### Search over biaxial strain in the (001) plane for the volume per atom of Ga5InN6 (Cm)

The question was at which biaxial strain in the (001) plane the volume per atom of Ga5InN6 (Cm) reached 12.46 Å³, within 0.01 Å³. It was answered with SevenNet-0 calculations in SevenNet 0.13.0. Runs were available for -1, -0.5, 0, +0.5 and +1 %, and only for these.

The run at -1 % came first and yielded 12.26 Å³. 0 % was run next and gave 12.40 Å³. It lay on the side indicated by physics, since stretching a crystal usually gives it more volume and the value so far had been too low. Taking a straight line through the previous two runs, the target lay at about +0.43 %. +0.5 % was the nearest setting available and gave 12.47 Å³. With this the target of 12.46 Å³ was met within the tolerance, and the search stopped.

Every run mentioned above appears in the table that follows, ordered as it was carried out.

| strain (%) | volume per atom (Å³) |
|---|---|
| -1 | 12.26 |
| 0 | 12.40 |
| 0.5 | 12.47 |